## Setting the density of HgTe (zinc blende) by adjusting the biaxial strain in the (110) plane

I search for the biaxial strain in the (110) plane at which the density of HgTe (zinc blende) comes to 8.030 g/cm³, accepting a deviation of 0.020 g/cm³. Each run is a B1WC calculation in VASP. I can only carry out calculations at -3, -2, -1 and 0 % and at no other setting.

At 0 % I obtain 7.988 g/cm³. So far the value is too low. From physics, stretching a crystal usually lowers its density. I therefore continue with −1 %, and the result is 8.073 g/cm³. The results for −1 % and 0 % lie on either side of the target of 8.030 g/cm³, and there is no setting between them. Neither is within the tolerance. The closer one is 0 %, with 7.988 g/cm³. By linear interpolation the target corresponds to about −0.5 %.